Which of 10 crystals that contain indium has a volume per atom of 23.7 Å³, within 0.7 Å³? To answer this, I calculated the volume per atom of one candidate after another with PBE in VASP.

For all candidates, the mean atomic mass is known beforehand. The values are listed below.

```
candidate           mean atomic mass (u)
In2CuAgS4 (I-4)                     66.2
Na2AlInSi4O12 (C2)                  24.6
In4SbAsP2 (Pm)                      89.7
Al4InBN6 (P3m1)                     26.5
Al2In3Sb5 (Imm2)                   100.7
InBSF4 (F-43m)                      33.4
Al2In4As5N (Cm)                     75.2
In2Au (I4/mmm)                     142.2
PrIn6Fe6 (Immm)                     89.6
BaSrIn4P4 (P-3m1)                   80.8
```

Among crystals that contain indium, a higher mean atomic mass has mostly gone with a larger volume per atom in earlier results, and I chose candidates accordingly.

The first candidate is BaSrIn4P4, whose volume per atom comes out as 27.9 Å³. Because this is too high, I picked In2CuAgS4 next, with a lower mean atomic mass (66.2 u). The calculation yields 23.5 Å³. With this result, the crystal meets the target value 23.7 Å³, and no further candidates were needed.